Screening calcium-doped crystals that contain nitrogen for a given substitution energy

I search 11 calcium-doped crystals that contain nitrogen for a substitution energy of 2.657 eV ± 0.060 eV, calculating one candidate after another with PBEsol in VASP.

Earlier calculations give the change in volume per atom of each candidate:

| candidate | crystal structure | defect | change in volume (%) |
|---|---|---|---|
| YSc2InN4 | I-4m2 | Ca-doped, cell of 32 atoms | -0.23 |
| LuSc3N4 | R-3m | Ca-doped, cell of 32 atoms | 1.62 |
| Sc3In2N5 | C2/m | Ca-doped, cell of 30 atoms | 1.55 |
| Y2ScInN4 | R-3m | Ca-doped, cell of 32 atoms | 1.60 |
| Y2Sc2AlN5 | R3m | Ca-doped, cell of 30 atoms | -0.08 |
| Y2ScGaN4 | R-3m | Ca-doped, cell of 32 atoms | -0.05 |
| YGaN2 | P-4m2 | Ca-doped, cell of 32 atoms | -0.11 |
| ScInN2 | P4/mmm | Ca-doped, cell of 32 atoms | 1.29 |
| GaN | wurtzite | Ca-doped, cell of 36 atoms | 2.66 |
| SrHfC3N6 | R3 | Ca-doped, cell of 44 atoms | -1.44 |
| Sc2AlN3 | Immm | Ca-doped, cell of 30 atoms | 1.85 |

Within calcium-doped crystals that contain nitrogen, earlier results link a larger change in volume per atom to a higher substitution energy in most cases. I let this steer the search.

First, Ca-doped Y2Sc2AlN5: 2.409 eV.

The result is below the target. Next is Ca-doped ScInN2, whose change in volume per atom is larger at 1.29 %. It gives 2.635 eV.

Ca-doped ScInN2 gives 2.635 eV, close enough to 2.657 eV. That took two runs in all.